At what biaxial strain in the (100) plane does Ti4Si3Ge (P2/m) reach a volume per atom of 15.334 Å³, to within 0.020 Å³? Calculations with PBE in VASP can settle this. Only the following settings are available for the runs: -1, 0, +1 and +2 %.

A first calculation at 0 % comes out at 15.074 Å³. The value so far is too low. Since stretching a crystal usually gives it more volume, the next setting to try is +2 %, and that gives 15.339 Å³. That is within the tolerance, so the search stops here.